Using GPAW at the PBEsol level, we search for the pressure at which TiCu (P4/nmm) attains a lattice parameter c of 5.8066 Å, to within 0.0030 Å. Runs are available exclusively at 0, 1.5, 3 and 6 GPa, and no intermediate settings were examined.

At 0 GPa, the first run returns 5.8429 Å.
The present value is too high. Because pressure usually shortens the lattice parameters, the appropriate next setting is 1.5 GPa, and this yields 5.8258 Å.
The last two runs, joined by a straight line, indicate a setting of about 3.2 GPa. The nearest available choice is 3 GPa, returning 5.8084 Å.
The target is reproduced within the tolerance, and the search terminates at this point.

The runs are tabulated below in the order in which they were made.

| pressure (GPa) | c (Å) |
|---|---|
| 0 | 5.8429 |
| 1.5 | 5.8258 |
| 3 | 5.8084 |